# Maximum zone-centre phonon frequency without LO shift of crystals that contain magnesium: selection of a candidate

Which of 10 crystals that contain magnesium has a maximum zone-centre phonon frequency without LO shift of 250.4 cm⁻¹, within 20.0 cm⁻¹? Candidates are calculated one at a time with r2SCAN in VASP. Values of the volume per atom from earlier calculations are available for the candidates and are summarised below.

| candidate | volume per atom (Å³) |
|---|---|
| MgAu (CsCl type) | 17.4 |
| Mg3Cd2O5 (R-3m) | 10.8 |
| MgTe (zinc blende) | 33.7 |
| MgS (P6_3mc) | 22.6 |
| MgTiN2 (I-42d) | 12.5 |
| MgGeN2 (P3m1) | 11.9 |
| Mg2CdN2 (P-3m1) | 12.6 |
| MgCdO2 (R3m) | 14.0 |
| MgSn (R-3m) | 23.9 |
| CsMg4P3 (P4/mmm) | 25.2 |

For crystals that contain magnesium, earlier results indicate that the maximum zone-centre phonon frequency without LO shift is mostly lower when the volume per atom is larger. This rule guided the next choice.

CsMg4P3 is calculated first. Its maximum zone-centre phonon frequency without LO shift is 367.0 cm⁻¹. Because the result is too high, MgTe is calculated next, as its volume per atom of 33.7 Å³ is larger. It gives 238.4 cm⁻¹. This is the crystal being searched for, and the search ends after two runs.